### Tuning the band gap of Ga3AlN4 (Pm) by varying the biaxial strain in the (001) plane

For Ga3AlN4 (Pm), a band gap of 4.103 eV is wanted, with a tolerance of 0.010 eV. The biaxial strain in the (001) plane is changed from run to run, and the band gap is calculated each time with GLLB-SC in GPAW. The crystal structures used here had been relaxed beforehand with a different method, PBEsol. Runs are restricted to a fixed set of settings, namely -3, -2, -1 and 0 %.

The search is started at 0 %, where 3.920 eV is obtained.

A value that is too low was found at the first setting, which lies at the edge of the available range. All remaining candidates are on one side of it. -2 % is therefore chosen, and the result is 4.096 eV.

The difference from the target, 4.103 eV, is now within the tolerance, so the search can be ended.